For W (bcc), we want the isotropic strain that gives a pressure of -24 GPa within 2 GPa. Calculations with PBE in the unnamed code settle this. Only the settings -5.83, -3.46, -2.54, +2.55 and +3.54 % are available for runs.

The first run, at -2.54 %, gives 27 GPa. Because compressing the lattice raises the pressure, a value that is too high calls for +3.54 % next. This run gives -25 GPa. This meets the target of -24 GPa within the tolerance, so no further runs are needed. In total the search took two runs. By interpolation, the setting for exactly -24 GPa is about +3.423 %.